# Tuning the lattice parameter a of Rb2S (antifluorite) by pressure

We search for the pressure that brings the lattice parameter a of Rb2S (antifluorite) to 7.64 Å. The tolerance is 0.02 Å. All runs use r2SCAN in GPAW. The runs are limited to 0, 1, 2 and 3 GPa.

We start at 0 GPa. The result is 7.76 Å. The current value is too high. The next setting follows from physics, because pressure usually shortens the lattice parameters. We choose 1 GPa. It yields 7.63 Å.

With 7.63 Å at 1 GPa, the target is met after two runs. By interpolation, the value would be exactly 7.64 Å at about 0.92 GPa.